Using PBE0@PBE in GPAW, we calculate the band gap of 11 crystals of space group P6_3/mmc one at a time until one comes to 1.97 eV, within 0.07 eV. Before these calculations, the structures were relaxed using rev-vdW-DF2, which is not the method used for the values here. For each candidate the mean atomic mass is known in advance, as shown in the following table.

```
candidate,mean atomic mass (u)
GaSe,74
GaTe,99
BN,12
GaN,42
AlN,20
MoSe2,85
WSe2,114
GaS,51
WO2,72
WS2,83
MoS2,53
```

Earlier results for crystals of space group P6_3/mmc show that those with a higher mean atomic mass mostly have a smaller band gap. This guides the choice of the next candidate.

Our first choice is MoS2. Its band gap is 2.06 eV.

To bring the value down, we pick WO2, whose mean atomic mass of 72 u is higher. This yields 2.44 eV.

The result for WO2 runs against the guide and away from the target, which shows that the mean atomic mass alone does not settle the matter. The search continues. To bring the value down, we pick MoSe2, whose mean atomic mass of 85 u is higher. This yields 1.96 eV.

This result is within the tolerance of the target value, so the search stops, having needed three runs.